### Screening crystals of space group P312 by formation energy

Which of 14 crystals of space group P312 has a formation energy of -0.89 eV/atom, within 0.10 eV/atom? The formation energy is calculated one candidate at a time with PBEsol in VASP 6.6.1.

Known values of the mean atomic mass for all candidates:

```json
[
  {"candidate": "Zr4Al2CO", "mean atomic mass (u)": 56},
  {"candidate": "CdSnPbCl6", "mean atomic mass (u)": 72},
  {"candidate": "Sn6CO", "mean atomic mass (u)": 93},
  {"candidate": "Si3GeO8", "mean atomic mass (u)": 24},
  {"candidate": "Li2FeP2Se6", "mean atomic mass (u)": 55},
  {"candidate": "Ti3O", "mean atomic mass (u)": 40},
  {"candidate": "BaNaVF6", "mean atomic mass (u)": 36},
  {"candidate": "SrGeTeO6", "mean atomic mass (u)": 43},
  {"candidate": "CaBiAsO6", "mean atomic mass (u)": 47},
  {"candidate": "TaNbAl10", "mean atomic mass (u)": 45},
  {"candidate": "InAg5PO6", "mean atomic mass (u)": 60},
  {"candidate": "ScAlCu2O4", "mean atomic mass (u)": 33},
  {"candidate": "NbAl10W", "mean atomic mass (u)": 46},
  {"candidate": "PbSbAsO6", "mean atomic mass (u)": 56}
]
```

For crystals of space group P312, a higher mean atomic mass mostly goes with a higher formation energy. The choice of candidate follows this. First candidate: ScAlCu2O4. Result: -2.26 eV/atom. This is too low. A crystal with a higher mean atomic mass is next: Zr4Al2CO, with 56 u. It gives -1.15 eV/atom. Drawing a straight line through the last two results gives a mean atomic mass near 61 u. Next is InAg5PO6, with 60 u. It gives -0.84 eV/atom. This crystal is the one that was looked for.